At what share of Sn replaced by Ge does the formation energy of MgSn3O4 (Amm2) reach −1.629 eV/atom, to within 0.010 eV/atom? We answer this with calculations using rVV10 in VASP. Calculations are possible at 0, 33.3, 66.7 and 100 %, but not at any setting in between.

Starting at 0 %, we obtain −1.706 eV/atom. At the extreme setting the value is too low. With no setting further out to try, the search has to continue on the opposite side, and 66.7 % is the next candidate. Its result is −1.596 eV/atom.

A straight line through the last two runs reaches the target at about 47 %. The nearest available setting is 33.3 %, which gives −1.653 eV/atom. Between 33.3 % and 66.7 % the result passes through −1.629 eV/atom, but neither setting gives a value within the tolerance. The nearer one is 33.3 %, with −1.653 eV/atom. On a straight line between the two results, the target would sit at approximately 47 %.